We want the biaxial strain in the (001) plane at which TaNbO5 (Pmm2) has a density of 6.70 g/cm³, within 0.01 g/cm³. The calculations for this are done with PBE in VASP. Only the settings -1, 0, +1 and +2 % can be used for the runs, so we have to pick from this list.

Our first run is at 0 %. It gives 6.61 g/cm³.

So far the value is too low. Here some physics helps: stretching a crystal usually lowers its density. Following that, we try -1 % and get 6.70 g/cm³.

Good, that lies within the tolerance of the target value. The search ends here.